The task is to determine the strain along [0001] under uniaxial stress at which the mean nearest-neighbour distance of TiTa2C3 (P-3m1) reaches 2.1826 Å, within 0.0008 Å. This is addressed by calculations with PET-OMAD-S in UPET. Calculations are available only at the following settings: -3, -1.5, 0, +1.5 and +3 %.

At 0 %, the initial run gives 2.1903 Å. The value so far is too high. Since stretching a crystal usually moves its atoms apart, the next run uses −1.5 %, which gives 2.1864 Å.

Using a linear estimate from the last two runs, the target lies at about −3.0 %. The nearest available setting, −3 %, gives 2.1831 Å. The result is close enough to the target, and the search stops after three runs.